### Adjusting pressure to reach a target minimum optical phonon frequency in Ga (Cmce)

Calculations at the PBE level in VASP are used here to find at which pressure the minimum optical phonon frequency of Ga (Cmce) equals 78.5 cm⁻¹, within 0.5 cm⁻¹. We can run the calculations at 0, 2, 4 and 8 GPa, and at no other settings.

The first run, at 0 GPa, gives 68.3 cm⁻¹. Too low at the extreme setting means the remaining settings are all on one side. The next run uses 2 GPa and returns 73.9 cm⁻¹. Following a linear estimate from the last two results, the target lies near 3.6 GPa, so the next run is at 4 GPa. It gives 76.4 cm⁻¹. Next comes 8 GPa, further along the same direction, because the last step was too small. The result is 78.2 cm⁻¹. Here the result falls within the tolerance around the target 78.5 cm⁻¹, and the search ends.